The task is to find the biaxial strain in the (010) plane at which Si4Ge11Sn (Pm) has a mean nearest-neighbour distance of 2.4170 Å, to within 0.0020 Å. Calculations with r2SCAN, performed in VASP, provide the answer. Runs are available at -1, 0, +1 and +2 % and at no other settings.

At +1 %, the calculation yields 2.4318 Å. The value obtained so far is too high. Since stretching a crystal usually moves its atoms apart, the next run uses 0 %, which gives 2.4182 Å. Since this is within the tolerance, the search is complete.